The question is which biaxial strain in the (0001) plane brings the strain normal to the plane of VSbSe4 (P-6m2) to -0.723 %, within 0.200 %. Calculations with PBE+D3(BJ) in VASP answer it. Runs are possible only at -2, -1, +1 and +2 %.

At +2 %, the first result is -2.031 %. So far the result is too low. Since a crystal that is stretched in a plane usually gets thinner across it, the next setting is -1 %. It gave 0.621 %. The linear estimate from the last two runs is about +0.5 %. The closest setting on offer is +1 %. The result is -0.777 %. This meets the target of -0.723 % within the tolerance. The search stops after three runs.